### Dependence of the volume per atom of Si3Ge5 (P3m1) on strain along [1-100] under uniaxial stress

The strain along [1-100] under uniaxial stress at which the volume per atom of Si3Ge5 (P3m1) reaches 21.994 Å³, within 0.020 Å³, is sought by calculations with PBEsol in GPAW. Only the settings -0.8, 0, +0.8 and +1.6 % are available for runs.

At 0 %, a value of 21.774 Å³ is obtained in the first run. The value obtained so far is too low. Since stretching a crystal usually gives it more volume, +0.8 % was run next, and 21.880 Å³ was obtained. By linear estimate, the target should be reached at about +1.66 %. The next run is therefore made at +1.6 %, which gives 21.988 Å³. The result is close enough to 21.994 Å³, so the search is ended. In total, three runs were made.